### Which of the crystals of four elements has the wanted maximum zone-centre phonon frequency without LO shift?

We look for a maximum zone-centre phonon frequency without LO shift of 322.2 cm⁻¹, to within 20.0 cm⁻¹, among 11 crystals of four elements, calculating the candidates one by one with PET-MAD-S 1.6 in UPET.

Earlier calculations provide the bulk modulus of every candidate. We collect them in the following table.

```
candidate    structure  bulk modulus (GPa)
Al2Ga3As3N2       Imm2                95.6
Y3Sc2AlN6           Cm               150.3
Al2Ga4SbAs5         Pm                61.4
Ti4TaC2N3          R3m               253.8
BeAg2GeS4          I-4                64.0
Ac4LiHgGe2        R-3m                43.9
HfTi4NbC6         P3m1               245.5
AgPtW3Mo3         Pmmm               230.5
In2Au2SeS3          C2                23.0
Ga2In2SbP3          Pm                61.3
Hf2Ti6CN3         C2/m               181.8
```

Previous results for crystals of four elements point to a simple trend, in which those with a higher bulk modulus mostly also have a higher maximum zone-centre phonon frequency without LO shift. The choice of candidates follows this trend. Our first choice is HfTi4NbC6. Its maximum zone-centre phonon frequency without LO shift is 714.6 cm⁻¹. That is too high, so next comes a crystal with a lower bulk modulus: BeAg2GeS4, whose bulk modulus is 64.0 GPa. It gives 518.7 cm⁻¹. The value is too high. In2Au2SeS3 has a lower bulk modulus, namely 23.0 GPa, so it comes next, giving 335.3 cm⁻¹. This is the crystal we were looking for, and the search ends here.